Among 9 bismuth-doped crystals, I want the one whose change in volume per atom comes to 1.72 % within 0.10 %. The change in volume per atom is calculated with MACE-MPA-0 in MACE, candidate by candidate. From earlier calculations I already have the distance to the site's neighbours of each candidate:

```
candidate,crystal structure,defect,mean distance to neighbours (Å)
ZrHfTi2N4,C2/m,"Bi-doped, cell of 32 atoms",2.3782
ZrHf2CN2,P3m1,"Bi-doped, cell of 24 atoms",2.4819
SrZrO3,Pnma,"Bi-doped, cell of 40 atoms",2.2689
PdPtSi2,Pmc2_1,"Bi-doped, cell of 32 atoms",2.7970
Th2SbN2,I4/mmm,"Bi-doped, −2% biaxial strain in the (001) plane, cell of 25 atoms",3.8831
AuPdSn8,C222,"Bi-doped, cell of 30 atoms",3.0812
Mg2TeS,Cm,"Bi-doped, +2.4% biaxial strain in the (11-20) plane, cell of 32 atoms",2.8041
Si2Ge2SnC,P3m1,"Bi-doped, −2% biaxial strain in the (0001) plane, cell of 24 atoms",2.6115
Zn2Cd3Se2S3,Cm,"Bi-doped, cell of 30 atoms",2.6987
```

For bismuth-doped crystals, earlier results suggest that the change in volume per atom is mostly smaller where the distance to the site's neighbours is larger. I pick candidates on that basis.

1. I start with Bi-doped ZrHf2CN2: 3.16 %.
2. Too high. I switch to a larger distance to the site's neighbours, choosing Bi-doped AuPdSn8 at 3.0812 Å: 0.75 %.
3. Taking the last two results as a straight line, the target lies at a distance to the site's neighbours near 2.8400 Å, so I calculate Bi-doped Mg2TeS (2.8041 Å) next: -0.02 %.
4. Against the rule of thumb, Bi-doped Mg2TeS takes me further from the target. The distance to the site's neighbours alone does not decide it, and I go on. Since the value is too low, I pick Bi-doped Si2Ge2SnC, whose distance to the site's neighbours is smaller at 2.6115 Å. Result: 1.75 %.

This is the crystal sought. Search finished after four runs.